Screening of crystals of space group C2 by density of states near the Fermi level

The question addressed was which of 12 crystals of space group C2 would have a density of states near the Fermi level of 0.584 states/eV per atom with a tolerance of 0.004 states/eV per atom. Calculations with r2SCAN+rVV10 in the unnamed plane-wave code were performed on one candidate at a time.

For all candidates, the mean atomic mass was available beforehand. The values are listed below.

```
candidate   mean atomic mass (u)
Pd5PtC2                    93.90
ZrPtSi2Ge2                 81.29
NiAuSn6Bi2                138.59
ZrCoSi2Ge2                 58.60
ZrPdSi2Ge2                 66.51
AuPtSn6Bi2                152.23
CuAuSn6Bi2                139.07
CoPd5C2                    76.88
NiPd5C2                    76.85
ZrNiSi2Ge2                 58.56
AuPd5C2                    94.14
AgAuSn6Bi2                143.51
```

For crystals of space group C2, previous results indicated that the mean atomic mass and the density of states near the Fermi level mostly moved in opposite directions, those with a higher mean atomic mass having a lower density of states near the Fermi level. This informed the selection.

For CuAuSn6Bi2, the first candidate, the calculated density of states near the Fermi level was 0.439 states/eV per atom. As the value fell short of the target, the next candidate was ZrCoSi2Ge2, whose mean atomic mass was lower at 58.60 u. The result was 0.586 states/eV per atom. At 0.586 states/eV per atom, the result for ZrCoSi2Ge2 met the target of 0.584 states/eV per atom. In total, two runs had been made.